Task for CoSi2 (fluorite): tune the biaxial strain in the (001) plane until the strain normal to the plane hits -1.94 %, within 0.20 %. All runs use PBEsol in the unnamed plane-wave code. We can run the calculations only at -1.6, -0.8, +0.8 and +1.6 %.

At -0.8 % the calculation returns 1.06 %.

We know that a crystal that is stretched in a plane usually gets thinner across it. With the value too high, the next setting is +0.8 %, and it returns -0.98 %.

Drawing a straight line through the last two points puts the target near +1.55 %. At +1.6 %, the nearest option, we obtain -1.90 %.

The value is close enough to -1.94 %, so the search closes after three runs.